For Ti2ZnGeO6 (R3), we look for the biaxial strain in the (0001) plane at which the minimum direct gap comes to 1.994 eV, within 0.010 eV. Each run is a calculation with r2SCAN in the unnamed code. Calculations are available only at the following settings: -3, -2, -1 and 0 %.

At -3 %, the first calculation gives 1.721 eV.

Since the first run already sat at one end of the range of settings and its value was too low, the remaining candidates all lie on one side of it. Of these, -2 % comes next, and it gives 1.771 eV.

We are closer now, though not yet there, so we go on in the same direction to 0 %. This gives 1.998 eV.

With this, the target of 1.994 eV is met within the tolerance, and the search is complete.

The following table gathers every run from this section, in the order in which it was performed.

| strain (%) | minimum direct gap (eV) |
|---|---|
| -3 | 1.721 |
| -2 | 1.771 |
| 0 | 1.998 |